### Crystals that contain fluorine with a target band gap: a computational search

The aim is to find, among 14 crystals that contain fluorine, a crystal whose band gap equals 6.84 eV to within 0.30 eV. Candidates are evaluated successively by LDA calculations with GPAW 26.7.0. For each candidate, the formation energy has been determined in earlier calculations. These values are collected below.

| candidate | formation energy (eV/atom) |
|---|---|
| LiF (rock salt) | −3.131 |
| La2BrNF2 (P-6m2) | −2.959 |
| NaF (rock salt) | −2.878 |
| CaF2 (fluorite) | −4.200 |
| SrF2 (fluorite) | −4.182 |
| PbClF (P4/nmm) | −1.978 |
| K2WSnF12 (Cmmm) | −2.889 |
| LiF (wurtzite) | −3.074 |
| RbMgF3 (cubic perovskite) | −3.504 |
| CaAgTeF (P4/nmm) | −1.979 |
| Mg2SnPF3 (P4/mmm) | −1.833 |
| HgPb3F8 (Pm-3m) | −2.287 |
| LiF (CsCl type) | −2.858 |
| Os2P2NF (Pc) | −0.437 |

Among crystals that contain fluorine, previous calculations indicate that a higher formation energy generally accompanies a smaller band gap, and the selection is made accordingly.

The first candidate is K2WSnF12, with a calculated band gap of 2.21 eV.

The result being too low, the search proceeds to CaF2, whose formation energy of −4.200 eV/atom is lower. It returns 7.35 eV.

From a straight line through the last two results, a formation energy of about −4.070 eV/atom is expected to meet the target. The remaining candidate nearest to this is SrF2, at −4.182 eV/atom, giving 6.95 eV.

This identifies the crystal sought, and no further candidates need to be examined.